This search covers 10 crystals with the cubic perovskite structure, and the aim is a band gap of 3.734 eV within 0.100 eV. Candidates are calculated one by one with PW91 in GPAW 26.7.0. Relaxation of the crystal structures had been done beforehand with PBEsol.

Each candidate's mean atomic mass, known beforehand, appears in the table below.

| candidate | mean atomic mass (u) |
|---|---|
| CaTiO3 | 27 |
| CaHfO3 | 53 |
| KMgF3 | 24 |
| InWO3 | 69 |
| BaNbO3 | 56 |
| BaPbO3 | 79 |
| CaNbO3 | 36 |
| SrTiO3 | 37 |
| SrNbO3 | 46 |
| SrZrO3 | 45 |

Among crystals with the cubic perovskite structure, a higher mean atomic mass has mostly gone with a smaller band gap in earlier results. The choice of candidates follows this trend.

Starting with BaPbO3, the calculation gives 0.000 eV. Since the result is below the target, the next candidate has a lower mean atomic mass. The choice is CaHfO3 (53 u), which gives 3.716 eV. With this result, the crystal sought has been found.